The aim here is to find the pressure at which ScAl3B2N6 (P3m1) has a band gap of 2.49 eV, within 0.01 eV. The band gap was calculated with PBE in VASP 6.6.1. Runs could be performed only at 0, 4, 8 and 16 GPa.

We started at 4 GPa, which gives 2.46 eV. This is too low, and a single run does not show in which direction to move, so a second run was made at 16 GPa. It gives 2.54 eV.

The linear estimate based on the last two runs is about 8.5 GPa. At 8 GPa, the nearest setting available, the result is 2.49 eV. This is within the tolerance, so the search is complete.